The question is at which biaxial strain in the (0001) plane the Debye temperature of GeSiC2 (R3m) reaches 815.78 K, within 1.00 K. I answered it with PBEsol calculations in Quantum ESPRESSO 7.5. Calculations can only be done at 0, +0.8, +1.6 and +2.4 %.

The first run, at +0.8 %, gives 829.14 K.
The result lies above the target, so a second point is needed to find the direction. At 0 % the value is 834.82 K.
The straight line through the two most recent points crosses the target at about +2.68 %. Running at +2.4 %, the nearest option, gives 815.70 K.
That is within the tolerance, so the search stops here.

Below is each run in turn, in the same order as in the text above.

\begin{tabular}{lr}
\hline
strain (\%) & elastic Debye temperature (K) \\
\hline
0.8 & 829.14 \\
0 & 834.82 \\
2.4 & 815.70 \\
\hline
\end{tabular}